### Crystals of space group R-3m that contain selenium: screening by transverse speed of sound

Target: a transverse speed of sound of 2.200 km/s ± 0.030 km/s, sought among 11 crystals of space group R-3m that contain selenium. Each candidate is a separate PET-MAD-S 1.6 calculation in UPET. Known values of mean atomic mass for all candidates:

| candidate | mean atomic mass (u) |
|---|---|
| Sn2Pb3Se3S2 | 116 |
| SnPb6Se7 | 137 |
| ZnSnSe2 | 86 |
| Ge2Sn2Se3S | 81 |
| ZnPbSe2 | 108 |
| Sn2SeS | 87 |
| CdPbSe2 | 119 |
| Ge2SeS | 64 |
| LiSbSe2 | 72 |
| ZnGeSe2 | 74 |
| MgPb3Se4 | 120 |

Earlier results for crystals of space group R-3m that contain selenium show that those with a higher mean atomic mass mostly have a lower transverse speed of sound, and this guided the choice of candidates. First candidate: Ge2Sn2Se3S, 2.355 km/s. Too high. Moving to a higher mean atomic mass, the search takes Sn2SeS, at 87 u, which returns 2.197 km/s. This crystal is therefore the one sought, and the search ends here.